Goal: find which of 14 crystals that contain iridium has a maximum zone-centre phonon frequency without LO shift of 440.6 cm⁻¹, within 10.0 cm⁻¹. We calculate the maximum zone-centre phonon frequency without LO shift one candidate at a time with PBEsol in VASP.

Each candidate's mean nearest-neighbour distance is known from previous calculations and listed below.

| candidate | structure | mean nearest-neighbour distance (Å) |
|---|---|---|
| Ti2IrMo | Heusler | 2.673 |
| NiIr2Si6 | I4/mmm | 2.399 |
| TaCo2Ir | P4/mmm | 2.611 |
| AlCo2Ir | P4/mmm | 2.513 |
| Co3IrSi4 | R3 | 2.326 |
| Ti3Ir | Pm-3n | 2.550 |
| Ir3RuO8 | Cmmm | 1.953 |
| Ir3Ru3W2 | P-6m2 | 2.687 |
| IrSi2 | fluorite | 2.458 |
| CeIr3B | Pm-3m | 2.286 |
| CeIrAs | P6_3/mmc | 2.670 |
| ScIr | CsCl type | 2.764 |
| LiGa2Ir | Heusler | 2.605 |
| TaIrGe | half-Heusler | 2.582 |

Among crystals that contain iridium, a larger mean nearest-neighbour distance mostly goes with a lower maximum zone-centre phonon frequency without LO shift in earlier results. We use that to guide the choice.

The first run is NiIr2Si6, giving 404.5 cm⁻¹. Below target. Next is Co3IrSi4, with a smaller mean nearest-neighbour distance (2.326 Å). Result: 436.2 cm⁻¹. This is the crystal we were looking for, found after two runs.